For SiSn (Cm), the biaxial strain in the (001) plane giving a strain normal to the plane of 0.73 % within 0.10 % is located with PET-OMAD-S calculations in UPET. Only -1.5, -0.75, +0.75 and +1.5 % are supported as settings for new runs.

The first run, at +1.5 %, gives -1.40 %. It is known that a crystal that is stretched in a plane usually gets thinner across it. With the current value too low, -0.75 % was therefore chosen next, and 0.73 % was obtained. Since the target is reached within the tolerance, the search is complete.